**Target mean nearest-neighbour distance of Si6GeC5 (Cm): scan in biaxial strain in the (001) plane**

At which biaxial strain in the (001) plane does Si6GeC5 (Cm) reach a mean nearest-neighbour distance of 1.9512 Å, within 0.0010 Å? This is determined by calculations with PBE in GPAW. The permitted settings are -1.2, 0, +1.2 and +2.4 %. No other values can be requested.

The search starts at 0 %, which gives 1.9433 Å.

+1.2 % is chosen next. The value so far is too low, and stretching a crystal usually moves its atoms apart. The run with +1.2 % gives 1.9512 Å. The result matches 1.9512 Å within the tolerance. The search ends after two runs.